# Searching crystals of 5 elements for a target band gap

Using HSE06@PBE in GPAW, we calculate the band gap of 12 crystals of 5 elements one after the other until one of them comes within 0.20 eV of 0.80 eV. Before these calculations, the structures were relaxed with a different method, PBEsol. We start from the known mean atomic mass of each candidate, listed here.

| candidate | structure | mean atomic mass (u) |
|---|---|---|
| NaGaSiGeO6 | C2 | 28.9 |
| SrCaZrHfO6 | F-43m | 49.3 |
| Al2GaInSbAs5 | Cm | 73.5 |
| Mg3Zn3CdHg5S12 | P31m | 73.7 |
| LiTaNbHO6 | R3 | 37.8 |
| BaSrZrHfO6 | F-43m | 59.1 |
| BaMgZrHfO6 | Pmmm | 52.7 |
| CsRbSnI3Br3 | C2 | 106.4 |
| AlGaInB5N8 | Pm | 23.6 |
| K2BiPCO7 | P2_1/m | 36.8 |
| CsRbAgSbCl6 | F-43m | 66.1 |
| Ca2Hf4ZnSnO12 | Immm | 58.5 |

In crystals of 5 elements, as earlier results show, the band gap mostly decreases as the mean atomic mass becomes higher. This served as our guide in the search.

First we calculate NaGaSiGeO6 and obtain 5.41 eV. To bring the value down, we take Al2GaInSbAs5, which has a higher mean atomic mass (73.5 u). This gives 0.71 eV. With 0.71 eV, Al2GaInSbAs5 is within tolerance, so it is the answer. In total we needed two runs.